**Work function among films that contain caesium**

Using PBEsol in GPAW, we calculate the work function of 13 films that contain caesium one by one until we find a work function of 4.18 eV within 0.08 eV.

From earlier calculations we have the following values of mean nearest-neighbour distance for the candidates.

| candidate | crystal structure | film | mean nearest-neighbour distance (Å) |
|---|---|---|---|
| CsNa2Bi(110) | Heusler | 8.6 Å | 3.386 |
| CsTaTe3(10-10) | P6_3/mmc | 6.9 Å | 2.979 |
| Cs2WCl6(110) | – | 7 Å, Cl at the surface | 2.608 |
| Cs5Rb2Y7(10-10) | – | 8 Å, Rb at the surface | 3.489 |
| Cs2WBr2Cl4(110) | – | 7 Å, Br at the surface | 2.647 |
| CsCoCuS2(100) | I-4m2 | 3.8 Å | 2.388 |
| Cs2WCl4F2(110) | – | 7 Å, F at the surface | 2.420 |
| CsRb2(110) | – | 8 Å, Rb at the surface | 4.905 |
| Cs2PdPt2Se4(110) | Fmmm | 8.6 Å | 2.676 |
| CsY(10-10) | – | 8 Å, Cs at the surface | 3.488 |
| Cs2WI2Cl4(110) | – | 7 Å, I at the surface | 2.692 |
| Cs2Ag5Br7(110) | – | 14 Å, Cs at the surface | 2.899 |
| CsO2(001) | I4/mmm | 10.7 Å | 1.848 |

In earlier work on films that contain caesium, crystals with a larger mean nearest-neighbour distance mostly had a smaller work function. We rely on this trend, within films that contain caesium, to pick the next candidate.

Our first candidate, Cs5Rb2Y7(10-10), gives 2.34 eV. The result is below target, so CsCoCuS2(100), with a smaller mean nearest-neighbour distance of 2.388 Å, is next. It gives 4.04 eV. As the value falls short of the target, the next candidate is chosen with a smaller mean nearest-neighbour distance. This is CsO2(001) (1.848 Å), which yields 4.21 eV. The search ends here, since this is the crystal we wanted.